## Crystals that contain arsenic: screening by mean nearest-neighbour distance

The aim is to find, among 11 crystals that contain arsenic, one with a mean nearest-neighbour distance of 2.62 Å (tolerance 0.03 Å). Candidates are calculated one by one using PBE in VASP.

For reference, the mean atomic mass of every candidate is given below.

| candidate | mean atomic mass (u) |
|---|---|
| KYPt2As2 (Pmm2) | 111 |
| PbSbAsO6 (P312) | 56 |
| Bi7As3 (Cm) | 169 |
| Tl2SnAs2S6 (P-3) | 79 |
| MgRu6As2P2 (Amm2) | 77 |
| AlB4Sb2As3 (Imm2) | 54 |
| Sn3SbAs2 (Immm) | 105 |
| TaAs (rock salt) | 128 |
| Al2GaAs2N (P3m1) | 48 |
| AlGa3SbAs2P (Cm) | 67 |
| Al3In3As2P4 (Cm) | 58 |

For crystals that contain arsenic, earlier results link a higher mean atomic mass to a larger mean nearest-neighbour distance in most cases, so candidates were chosen with this in mind.

The search begins with Bi7As3, whose mean nearest-neighbour distance comes out at 2.87 Å. To bring the value down, a candidate with a lower mean atomic mass is needed. TaAs, whose mean atomic mass is 128 u, gives 2.64 Å. The result lies within the tolerance, which makes this the crystal being looked for.